We want the mean nearest-neighbour distance of PtRh (R-3m) to be 2.67 Å, within 0.01 Å, and vary the thickness of a film with (11-20) faces to get there. The calculations use PBE in Quantum ESPRESSO. Only the following settings can be run: 5.5, 6.9, 8.3 and 9.7 Å.

Run 1 is at 5.5 Å. It gives 2.63 Å.

Next run: 6.9 Å, which gives 2.64 Å. It was chosen because the first run used a setting at one end of the range and gave too low a value, so all remaining candidates lie on one side.

The value came closer but is still short of the target, so we continue to 8.3 Å and get 2.65 Å.

Not far enough yet. The next setting, 9.7 Å, lies further in the same direction and gives 2.67 Å.

With this, the target 2.67 Å is met within the tolerance. The search is complete.